This brief searches 10 films that contain beryllium for an electron affinity of 3.7 eV within 0.1 eV. Candidates are calculated one by one with PBE in GPAW 26.7.0. Structures come from an earlier relaxation with PBEsol.

Earlier calculations supply the band gap for the candidates, tabulated here.

| candidate | crystal structure | film | band gap (eV) |
|---|---|---|---|
| Mg2BeSi3N6(110) | – | 10 Å, Be at the surface | 2.804 |
| MgBeO2(11-20) | P3m1 | 7.5 Å | 3.433 |
| ZnBeS2(11-20) | R3m | 9.0 Å | 2.693 |
| BeO(110) | P4_2/mnm | 8.2 Å | 5.864 |
| LiBeBO3(010) | P-1 | 7.9 Å | 4.516 |
| BeSnP2(110) | I-42d | 7.6 Å | 0.702 |
| BeCdSeS(11-20) | R3m | 5.8 Å | 2.301 |
| BeGeAs2(11-20) | P3m1 | 7.6 Å | 0.726 |
| BeTe(110) | zinc blende | 9.9 Å | 1.526 |
| Mg4Be2Ge3(111) | – | 11 Å, Be at the surface | 0.218 |

For films that contain beryllium, earlier data link a larger band gap to a smaller electron affinity in most cases, and this steers the selection.

1. A first calculation, for Mg4Be2Ge3(111), gives 4.5 eV.
2. That is too high. The next candidate has a larger band gap: BeTe(110) (1.526 eV), which gives 3.7 eV.

Close enough to 3.7 eV, so this crystal is the one looked for.